Here's a search for the biaxial strain in the (001) plane at which GeO2 (rutile) has a minimum direct gap of 1.56 eV (tolerance 0.02 eV). All runs are PBEsol, done in Quantum ESPRESSO 7.5. We can only run at -2, -1, 0, +1 and +2 %, which means the closest match among those is the best we can report.

First run: +2 %, giving 1.42 eV.

Since the first run used an extreme setting and its value was too low, the search can only move one way from there. The next run, with 0 %, gave 1.57 eV. That sits within the tolerance of the target, so no further runs are needed. Total: two runs.